Question: which of 12 crystals of space group Pm-3m reaches an elastic constant C44 of 62.09 GPa, within 3.00 GPa? I compute candidates one by one using PBE in CP2K.

Known volumes per atom from earlier calculations, one per candidate:

```
candidate	volume per atom (Å³)
TaMo3C4	10.671
Sc3InN	17.842
Ca3GeAs	33.789
Ti3TlN	15.008
Zr3InN4	12.665
Sc3AlGe	25.312
Ca3BiN	23.844
La3PbC	29.317
Sc3AlSi	24.604
Sc3TlN	17.910
Sc3CdC	18.972
Sn	30.122
```

Among crystals of space group Pm-3m, a larger volume per atom has mostly gone with a lower elastic constant C44 in earlier results. This guides which candidate I try next. The search begins with Ca3GeAs, with an elastic constant C44 of 12.89 GPa. Too low. I pick Sc3AlSi, with a smaller volume per atom of 24.604 Å³, and get 23.97 GPa. Since the value falls short, I move to a smaller volume per atom and choose Sc3InN (17.842 Å³). The result is 82.68 GPa. The linear estimate from the last two runs is a volume per atom near 20.213 Å³. The closest remaining candidate is Sc3CdC, at 18.972 Å³. It gives 63.44 GPa. This crystal meets the target, which ends the search after four runs.